For PdPtTe2 (P-3m1), we search for the pressure that yields a Fermi velocity of 5.829 ×10⁵ m/s, allowing a deviation of 0.004 ×10⁵ m/s. Each trial is a calculation with PBEsol in ABINIT. The calculations, however, can only be carried out at 0, 1, 2, 3 and 4 GPa, and at no other settings.

The search opens with a run at 0 GPa, and the result is 5.739 ×10⁵ m/s. The first run already used a setting at one end of the available range, and its value came out too low. Only settings on one side of it are therefore left to try, so the search moves on to 1 GPa, which gives 5.764 ×10⁵ m/s.

A linear estimate from the last two runs places the target at roughly 3.6 GPa, so the next run is at the nearest available setting, 4 GPa. It gives 5.828 ×10⁵ m/s. This meets the target of 5.829 ×10⁵ m/s within the tolerance, and so the search is finished.